Of 11 crystals that contain copper, one was sought with an elastic constant C12 of 48.6 GPa, within 4.0 GPa. The elastic constant C12 was calculated candidate by candidate, using vdW-DF-cx in SIESTA.

For each candidate the formation energy had been calculated before. The table gives these values.

| candidate | structure | formation energy (eV/atom) |
|---|---|---|
| Ba2CuO2F | R-3m | −2.545 |
| Cu3AgO2 | R-3m | −0.350 |
| Cu2CN2 | I4/mmm | 0.352 |
| Al3CuP2Te2 | P-4m2 | −0.386 |
| TiZnCu2S4 | I-42m | −0.905 |
| LuTlCu2 | Heusler | −0.151 |
| CuIr | WC type | 0.152 |
| Al3CuP2Se2 | P-4m2 | −0.585 |
| Li2CuSb | Heusler | −0.248 |
| Cu2AsF | P-4m2 | −0.358 |
| LiLuCu2 | Heusler | −0.030 |

For crystals that contain copper, earlier results showed formation energy and elastic constant C12 rising together: where the formation energy was higher, the elastic constant C12 was mostly higher as well. The candidates were chosen accordingly. Run 1 was on Al3CuP2Te2. The elastic constant C12 came to 34.5 GPa. Below target, so the search went to LuTlCu2, whose formation energy of −0.151 eV/atom is higher. Result: 91.4 GPa. A linear estimate gave a formation energy of about −0.328 eV/atom for the target. Among the remaining crystals, Cu3AgO2 (−0.350 eV/atom) came nearest. It gave 82.5 GPa. To bring the value down toward the target, a lower formation energy was tried: Cu2AsF, at −0.358 eV/atom, which gave 47.9 GPa. Its result lay within the tolerance, so this was the crystal looked for. The search ended after four runs.